Using Quantum ESPRESSO with PBEsol, we search for the thickness of a film with (10-10) faces at which Ta2C (CdI2 type) reaches a density of states near the Fermi level of 0.677 states/eV per atom, within 0.020 states/eV per atom. Calculations are available only at the following settings: 5.4, 8, 10.7 and 13.4 Å.

A first run at 13.4 Å yields 0.640 states/eV per atom.

Since the first run already sat at one end of the range of settings and its value was too low, the remaining candidates all lie on one side of it. Of these, 8 Å comes next, and it gives 0.845 states/eV per atom.

The results at 8 Å and 13.4 Å enclose the target. We therefore run at 10.7 Å, in between, and get 0.689 states/eV per atom.

That is close enough to 0.677 states/eV per atom, and the search stops after three runs.